At what biaxial strain in the (11-20) plane does the strain normal to the plane of AlGa3P2N2 (P3m1) come to 1.4 %, within 0.1 %? Calculations with PET-OMat-S in UPET answer this. The computed data cover only the settings -2, -1, +1 and +2 %.

Run one, at +1 %, gives -0.6 %.

The result is too low, and because a crystal that is stretched in a plane usually gets thinner across it, the correction points toward -1 %. The run there gives 0.7 %.

A linear estimate places the target at about -2.1 %. The run at the nearest setting, -2 %, yields 1.5 %.

The result matches the target of 1.4 % within the tolerance, so the search ends after three runs.